## Target density of PdSe2 (Pa-3) reached through the biaxial strain in the (001) plane

Calculations with rVV10 in the unnamed code are used to find the biaxial strain in the (001) plane at which PdSe2 (Pa-3) has a density of 6.633 g/cm³, to within 0.010 g/cm³. No settings other than 0, +1.5, +3 and +4.5 % were considered in the runs.

A first run at +1.5 % gives 6.839 g/cm³. The result is too high, and stretching a crystal usually lowers its density. The next setting is therefore +4.5 %, for which 6.629 g/cm³ is obtained. With this, the tolerance is satisfied. In total, two runs were made. Interpolation between the runs places exactly 6.633 g/cm³ at about +4.44 %.